**Searching crystals that contain cobalt for the desired transverse speed of sound**

The aim here is to find which of 11 crystals that contain cobalt has a transverse speed of sound of 3.5 km/s within 0.1 km/s, calculating the transverse speed of sound with PET-OMat-S in UPET for one candidate at a time.

The following table gathers the volume per atom of the candidates, taken from earlier calculations.

```
candidate   structure  volume per atom (Å³)
Ti2TaCo3           Cm                 13.67
CoNiPdPt           Pm                 13.29
CoCuSnBi         P3m1                 19.20
Co2NiRuSi8       P2/m                 13.61
MnCo3            C2/m                 10.91
Al3Co8Si5          P1                 11.25
CoNiSn2        P4/mmm                 15.96
TiTaCo3Ru3       P4mm                 13.19
Fe3Co4Pt       P4/mmm                 11.98
CoWPb2O6        Fm-3m                 13.21
HfCo        CsCl type                 15.75
```

For crystals that contain cobalt, previous results indicate that the transverse speed of sound is mostly lower when the volume per atom is larger, and the search made use of this. The first candidate is Ti2TaCo3, whose transverse speed of sound comes out as 2.2 km/s. To raise the value, the search moves to a smaller volume per atom and takes MnCo3 (10.91 Å³), which gives 3.5 km/s. That matches 3.5 km/s within the tolerance, so this crystal is the one being looked for.